Which of 12 crystals that contain mercury has a maximum zone-centre phonon frequency without LO shift of 257.86 cm⁻¹, within 8.00 cm⁻¹? To answer this, revPBE+D3(BJ) calculations in CP2K were run for one candidate at a time. Earlier calculations had already given the volume per atom for every candidate. These values are shown in the table.

```
candidate,structure,volume per atom (Å³)
Hg4Te3Se,P-43m,33.51
CdHgTeSe,P3m1,31.50
HgS,P3_221,22.87
HgTe,zinc blende,35.01
Cd2HgSe2S,I-4m2,27.48
Cd2HgTe2Se,I-4m2,32.37
LaHg2,P6/mmm,25.34
Cd3Hg2SeS4,R3m,25.96
CdHgSeS,R3m,27.06
Zn2Hg2SeS3,P3m1,22.98
SrHgPBr,Pmm2,28.46
Hg5TeSe4,I-4m2,30.36
```

For crystals that contain mercury, earlier results indicated that the maximum zone-centre phonon frequency without LO shift was mostly lower when the volume per atom was larger. Candidates were picked on that basis. The first calculation, for HgTe, returned 115.04 cm⁻¹. Too low. A smaller volume per atom was sought, and Cd2HgSe2S, at 27.48 Å³, gave 258.10 cm⁻¹. It matched 257.86 cm⁻¹ within the tolerance, which identified it as the crystal looked for. The search took two runs.